## Finding the pressure at which HfS2 (CdI2 type) reaches a target lattice parameter a

To find the pressure that gives HfS2 (CdI2 type) a lattice parameter a of 3.6382 Å (within 0.0050 Å), I ran a series of rVV10 calculations in VASP. The set of settings is fixed at 0, 2, 4 and 8 GPa, and runs outside that set are not possible.

A first run at 0 GPa comes out at 3.6656 Å. So far the result is too high, and because pressure usually shortens the lattice parameters, the search moves to 4 GPa. That run gives 3.6072 Å. The linear estimate from the last two runs is about 1.9 GPa. The nearest setting I can use is 2 GPa, and it gives 3.6347 Å. That is within tolerance of the target, so the search stops here.